W5Si3 (I4/mcm): finding the strain along [001] under uniaxial stress for a given volume per atom

For W5Si3 (I4/mcm), which strain along [001] under uniaxial stress gives a volume per atom of 14.131 Å³, within 0.010 Å³? Each run is a PET-OMAD-S calculation in UPET. The calculations can be done at -1, 0, +1 and +2 % and at no other setting.

First run: +1 %, giving 14.273 Å³. Because stretching a crystal usually gives it more volume and the current value is too high, the next setting to try is 0 %. This yields 14.205 Å³. Draw a straight line through the last two results. It meets the target at roughly -1.1 %. Next run: -1 %, giving 14.136 Å³. The target was 14.131 Å³. This result is within the tolerance, so the search ends.